Targeting a specified transverse strain in GaAlSb2 (Cm) through control of strain along [001] under uniaxial stress

Calculations with PET-OMAD-S, performed in UPET, are used to determine the strain along [001] under uniaxial stress at which the transverse strain of GaAlSb2 (Cm) equals −0.224 % to within 0.050 %. Calculations are available only at the following settings: -1.6, -0.8, +0.8 and +1.6 %.

The first run, at −1.6 %, gives 0.481 %.
The result up to this point is too high. Given that a crystal that is stretched in one direction usually shrinks across it, the setting +0.8 % is examined next. It gives −0.230 %.
The result lies within the tolerance, so the search is concluded.